One candidate at a time, the transverse speed of sound is calculated with PET-OMAD-S in UPET 0.3.1 until one of 13 crystals that contain phosphorus gives 3.87 km/s within 0.08 km/s.

Listed below, the mean atomic mass of every candidate, known beforehand.

| candidate | mean atomic mass (u) |
|---|---|
| Ga3In5Sb5P3 (Pm) | 93 |
| LiNi2P2 (I4/mmm) | 37 |
| In2PN (R3m) | 69 |
| B4SbAs2P (Pmm2) | 43 |
| Ga4Sb3P (P-43m) | 84 |
| AlInSbP (Pmm2) | 74 |
| AlGaIn4P6 (P1) | 62 |
| Al6P5N (P31m) | 28 |
| AlGa2InP4 (P-42m) | 51 |
| Ga4SbAsP2 (Cm) | 67 |
| AlGa2As2P (I-4m2) | 58 |
| Al2BAs2P (Imm2) | 41 |
| In4SbAsP2 (I-42m) | 90 |

Guide for the search: in crystals that contain phosphorus, earlier results pair a higher mean atomic mass mostly with a lower transverse speed of sound.

1. First run on Ga3In5Sb5P3: 2.05 km/s.
2. Being below the target, this result points to a crystal with a lower mean atomic mass. B4SbAs2P, whose mean atomic mass is 43 u, gives 4.43 km/s.
3. From a linear estimate the target lies at a mean atomic mass of about 55 u. AlGa2As2P, with 58 u, comes nearest of those left and gives 2.91 km/s.
4. The last two results, joined by a straight line, place the target near a mean atomic mass of 49 u. Of the remaining candidates, AlGa2InP4 (51 u) is closest. Result 3.13 km/s.

No crystal found. The results and the search rule place the mean atomic mass of the wanted crystal between 43 u and 51 u. None of the remaining untried candidates lies in that interval. Nearest value: 4.43 km/s, for B4SbAs2P.